The search covers 10 crystals of 5 elements, looking for a minimum direct gap of 6.109 eV with a tolerance of 0.200 eV. Each candidate is calculated separately with HSE06@PBE in GPAW 26.7.0. The crystal structures had been relaxed beforehand with PBEsol.

Known values of mean atomic mass for the candidates are as follows.

```
candidate       structure  mean atomic mass (u)
KCaCO3F             P-6m2                  22.6
Rb2Zr2Au2PN3         Fmm2                  82.0
ZrHfSi2Ge4O16        C2/m                  36.3
Cd4Si2GeSnN8           P1                  50.6
MgZnCd4Te4Se2        P3m1                 100.6
Ba3SrTaNbS9          P3m1                  70.8
CaH2CClO3            C2/m                  17.2
Al5Ga2InSb2As6         Pm                  67.6
HfSiGePbO8           Imm2                  51.2
Mg4Hf2SiGeN8           P1                  41.7
```

Among crystals of 5 elements, a higher mean atomic mass mostly goes with a smaller minimum direct gap, according to earlier results. The search uses this trend to pick the next candidate.

Calculation starts with MgZnCd4Te4Se2, whose minimum direct gap comes out at 1.266 eV.

The next candidate, KCaCO3F, has a lower mean atomic mass of 22.6 u, chosen because the last result was too low. Its result is 6.234 eV.

This crystal is the one sought, which ends the search after two runs.